This memo sets out a search for the strain along [110] under uniaxial stress giving RbZn4As3 (P4/mmm) a volume per atom of 21.87 Å³ within 0.01 Å³, using PBEsol calculations in VASP 6.6.1. Runs are limited to -1.6, -0.8, 0, +0.8 and +1.6 %, and no intermediate settings are available.

The initial run was made at 0 % and gave 21.83 Å³. The result stands too low, and stretching a crystal usually gives it more volume. On that basis +1.6 % is chosen next and gives 21.93 Å³. On a linear estimate the target lies at roughly +0.64 %, so the next run was at +0.8 %. It gives 21.88 Å³. That lies within tolerance, and no further runs are needed.

The runs described above are listed below in the order in which they were carried out.

```json
[
  {"strain (%)": 0, "volume per atom (Å³)": 21.83},
  {"strain (%)": 1.6, "volume per atom (Å³)": 21.93},
  {"strain (%)": 0.8, "volume per atom (Å³)": 21.88}
]
```